I searched for the biaxial strain in the (001) plane at which the calculated minimum direct gap of MgS (rock salt) equals 5.11 eV within 0.02 eV. All runs used G0W0@PBE in ABINIT. The structures used here had previously been relaxed with PBEsol. I could run the calculations only at the following settings: -1, 0, +1 and +2 %.

My first calculation was made at 0 % and gave 5.27 eV. The result lay above the target, and with only one run the direction was unclear. A run at +2 % gave 4.97 eV.

From a straight line through the previous two runs, I estimated about +1.1 %. The nearest setting available was +1 %, where the value came out as 5.12 eV. This is within the tolerance, so the search ended there after three runs.